To find the biaxial strain in the (0001) plane at which CuW (R-3m) attains a density of 15.26 g/cm³, within 0.03 g/cm³, we performed a series of PBEsol calculations with CP2K. Since runs are possible only at -2.25, -1.5, -0.75 and 0 %, the answer is restricted to these values.

At 0 %, the initial run gives 14.75 g/cm³. It is known that stretching a crystal usually lowers its density. As the current result was too low, this pointed to -1.5 % as the next setting, and the run there gave 15.09 g/cm³.

The straight line defined by the last two results crosses the target at approximately -2.25 %, so the next run was made at -2.25 %, the nearest available setting. It yields 15.26 g/cm³. The result is thus within the tolerance, and the search concluded after three runs in total.